At which biaxial strain in the (001) plane does the in-plane stress of Ca2Mn2N (P4/mmm) equal −0.51 GPa, within 0.10 GPa? PBE calculations in Quantum ESPRESSO 7.5 are used to answer this. Runs are available at -1, -0.5, +0.5 and +1 % and at no intermediate or further settings.

The first run, at +1 %, gives 1.00 GPa. It is known that more stretching needs more tensile stress. With the current value too high, this points to +0.5 % as the next setting. The run gave 0.51 GPa. A linear estimate based on the last two runs gives −0.54 %. This is rounded to the nearest available setting, −0.5 %, which gives −0.55 GPa. This is sufficiently close to the target of −0.51 GPa, so the search ends after three runs.